Here the task is to tune the pressure until the change in volume per atom of BaSrZr2O6 (R3m) is −8.028 %, within 0.400 %. The runs are done with MACE-MPA-0 in MACE 0.3.16. Keep in mind that runs exist for 5, 10, 15 and 20 GPa only.

Our first run is at 10 GPa. The result is −5.808 %. We are above the target. To find out which direction helps, we run at 5 GPa as well, which gives −3.122 %. The linear estimate from the last two runs is about 14.1 GPa. Of the available settings, 15 GPa is nearest. It gives −8.090 %. That meets the target of −8.028 % within the tolerance, and the search ends.